This search went through 9 crystals of four elements to find one with a formation energy of -0.420 eV/atom, within 0.090 eV/atom, with the formation energy obtained for each candidate in turn from LDA calculations in VASP 6.6.1.

The table below gives the mean atomic mass of every candidate, which was known beforehand.

```
candidate,mean atomic mass (u)
SnBiSbTe4 (R3m),137.12
Ta3V2CrC6 (P-6),64.07
LiInTeO (Pmm2),66.34
Rb4WSeO6 (P3),58.39
Cu2HgSnTe4 (I-4),119.60
ZrTaAlC (P6_3mc),77.79
Hf2TiNbO8 (Pmmm),52.15
AlIn4As2P3 (R3m),72.90
AlSiGeO6 (P2),24.85
```

For crystals of four elements, earlier results had shown that the mean atomic mass and the formation energy mostly rose together, with a higher mean atomic mass giving a higher formation energy. We relied on this when choosing. The first candidate was Ta3V2CrC6, whose formation energy came out at 0.017 eV/atom. The result was above the target, and we moved to a lower mean atomic mass with Hf2TiNbO8 (52.15 u), which gave -3.524 eV/atom. That was too low, so a crystal with a higher mean atomic mass came next: Rb4WSeO6, whose mean atomic mass was 58.39 u. It gave -1.854 eV/atom. The search was closed after three runs without a result. Judging by the computed values and the rule used to choose candidates, the wanted mean atomic mass lay between 58.39 u and 64.07 u. None of the untried candidates had a mean atomic mass in that interval. Ta3V2CrC6's value of 0.017 eV/atom was the closest one reached.